### Mean nearest-neighbour distance of V2MnCoAs2 (R3m) as a function of biaxial strain in the (11-20) plane

Which biaxial strain in the (11-20) plane gives V2MnCoAs2 (R3m) a mean nearest-neighbour distance of 2.3002 Å, within 0.0040 Å? This is found by calculation, with PET-OMat-S in UPET. No setting other than -4.5, -3, -1.5 and 0 % can be run.

At 0 %, the first calculation gives 2.3580 Å.

-3 % is tried next because the value so far is too high and stretching a crystal usually moves its atoms apart. The result is 2.2993 Å. That meets the target of 2.3002 Å within the tolerance, so no further runs are needed.